To find the pressure that brings the lattice parameter c of CdPbS2 (P3m1) to 7.757 Å (within 0.005 Å), a series of r2SCAN calculations was run in VASP. Only the following settings can be checked: 0, 1, 2, 3 and 4 GPa.

At 2 GPa, the starting point, the result is 7.781 Å. So far the value is too high, and pressure usually shortens the lattice parameters. On that basis 3 GPa is next. Outcome: 7.759 Å. This lies within tolerance of the target of 7.757 Å, and the search ends after two runs.